The task was to find the biaxial strain in the (0001) plane at which the strain normal to the plane of MgGeN2 (R3m) reached 0.23 %, within 0.05 %. This was answered with calculations using optB88-vdW in CP2K. Only the settings -1.5, -0.75, +0.75 and +1.5 % were accessible to the calculations.

Starting at +0.75 %, the calculation returned -0.25 %. The value at that point was too low. Since a crystal that is stretched in a plane usually gets thinner across it, the next run used -1.5 %, which gave 0.50 %.

The last two runs, joined by a straight line, pointed to about -0.69 %. The next run was therefore made at -0.75 %, the nearest available setting, and gave 0.25 %. The value fell within the tolerance around the target of 0.23 %, which ended the search.